Using PBEsol in the unnamed code, we calculate the bulk modulus of 11 crystals of space group P3m1 one by one until a value of 195 GPa, within 6 GPa, is found. The table below lists the mean nearest-neighbour distance of the candidates, as obtained in earlier calculations.

| candidate | mean nearest-neighbour distance (Å) |
|---|---|
| Al3SbAs2 | 2.49 |
| Al2Ga4Sb3P3 | 2.45 |
| Zn6TeSeS4 | 2.35 |
| Ga2InBi2P | 2.59 |
| ZrWSi | 2.54 |
| AlGa3In2As6 | 2.48 |
| Al2Ga4As3P3 | 2.39 |
| Si5PbC6 | 1.90 |
| Si5GeC6 | 1.89 |
| Hg6Se5S | 2.63 |
| AlGaInP3 | 2.39 |

In crystals of space group P3m1, as earlier results show, those with a larger mean nearest-neighbour distance mostly have a lower bulk modulus. The search is directed accordingly.

For ZrWSi, the first candidate, the bulk modulus comes out as 157 GPa. The value falls short of the target, so we turn to a smaller mean nearest-neighbour distance and calculate Al2Ga4As3P3 (2.39 Å), which yields 77 GPa. Against the expected trend, Al2Ga4As3P3 moves the result away from the target, which shows that the mean nearest-neighbour distance is not all that counts. We continue the search. Since the result is too low, the next candidate should have a smaller mean nearest-neighbour distance. We choose Si5PbC6, with 1.90 Å, and obtain 192 GPa. This crystal matches the target of 195 GPa within the tolerance and is the one that was looked for.